Which biaxial strain in the (0001) plane gives AlCuO2 (P6_3/mmc) a volume per atom of 10.077 Å³ within 0.030 Å³? Runs with rigid-ion Morse in LAMMPS answer this. Runs are possible only at -1.2, 0, +1.2 and +2.4 %.

At 0 %: 9.840 Å³. It is known that stretching a crystal usually gives it more volume. With the value too low, this favours +2.4 %, which gives 10.283 Å³. By a straight line through the last two runs, the target lies at about +1.3 %. Run at +1.2 %, the nearest available: 10.060 Å³. That matches 10.077 Å³ within tolerance, and the search stops here, after three runs.